At which biaxial strain in the (0001) plane does the volume per atom of Rb2Sn2O3 (R-3m) reach 25.37 Å³, to within 0.04 Å³? Calculations with SevenNet-0 in SevenNet 0.13.0 can answer that. The calculations can only be run at a fixed set of settings: -0.5, 0, +0.5 and +1 %.

The search opens at 0 %, with a result of 24.91 Å³.

The result so far is too low, and physics points the way: stretching a crystal usually gives it more volume. Moving accordingly to +1 % gives 25.37 Å³. That is within the tolerance, so the search ends after two runs.